**Setting the Fermi velocity of LaMnZn2 (P4/mmm) by adjusting the biaxial strain in the (001) plane**

We want the biaxial strain in the (001) plane at which LaMnZn2 (P4/mmm) has a Fermi velocity of 3.89 ×10⁵ m/s, give or take 0.01 ×10⁵ m/s, and find it with PBEsol in VASP 6.6.1. Any answer must be taken from the settings that can actually be run, which are -2.25, -1.5, -0.75 and 0 %.

The search begins with a run at -0.75 %, giving 3.80 ×10⁵ m/s. This is below the target. With only one point, the direction is not yet clear, so we try 0 % next, which gives 3.71 ×10⁵ m/s.

On a straight line through the two most recent points, the target would be met at about -1.50 %. The closest available setting, -1.5 %, gives 3.89 ×10⁵ m/s. The result lies within the tolerance, which ends the search after three runs.